At which uniaxial strain along x does BAs (zinc blende) have a volume per atom of 14.16 Å³, within 0.05 Å³? This is determined with PBEsol calculations in the unnamed plane-wave code. Runs are possible only at -3.52, -2.53, 0 and +4.37 %.

The first run, at 0 %, gives 13.55 Å³.

The value is too low. Since stretching a crystal usually gives it more volume, the next run uses +4.37 %, which gives 14.14 Å³.

This is close enough to 14.16 Å³. The search is complete.